# Crystals of space group P2_1/c that contain oxygen: finding a match for a target band gap

Here we have 14 crystals of space group P2_1/c that contain oxygen, and we want the one whose band gap is 2.31 eV, within 0.20 eV. We'll compute band gap candidate by candidate with r2SCAN in GPAW. What we do know up front is the mean atomic mass of every candidate:

| candidate | mean atomic mass (u) |
|---|---|
| NaCO2 | 16.75 |
| SrBiO3 | 68.92 |
| ZrSnO4 | 45.66 |
| VTeO4 | 40.42 |
| WO2 | 71.95 |
| TaPO | 75.97 |
| ZrSiO4 | 30.55 |
| TiRuO4 | 35.49 |
| Ba2TaBiO6 | 76.06 |
| LaLuAl2O6 | 46.38 |
| MnSe2O6 | 34.32 |
| CaCdC2O6 | 27.25 |
| Sr2ZrHfO6 | 54.09 |
| GeSe2O6 | 36.29 |

Earlier results for crystals of space group P2_1/c that contain oxygen show that those with a higher mean atomic mass mostly have a smaller band gap. We can use that to guide the choice.

The first candidate is VTeO4, which gives 0.88 eV. Since the result is below the target, we pick CaCdC2O6 with its lower mean atomic mass of 27.25 u. That gives 4.45 eV. The linear estimate from the last two results says mean atomic mass should be about 35.14 u. We take TiRuO4, with 35.49 u, the closest left, and get 0.00 eV. Fitting a straight line through the last two results, we'd want a mean atomic mass of roughly 31.21 u. ZrSiO4 comes closest among the rest at 30.55 u. It gives 3.10 eV. From a straight line through the last two results, the target sits at about 31.81 u in mean atomic mass. Nearest of the remaining candidates is MnSe2O6 (34.32 u), which gives 2.22 eV. That's within the tolerance of the target, so we have found our crystal.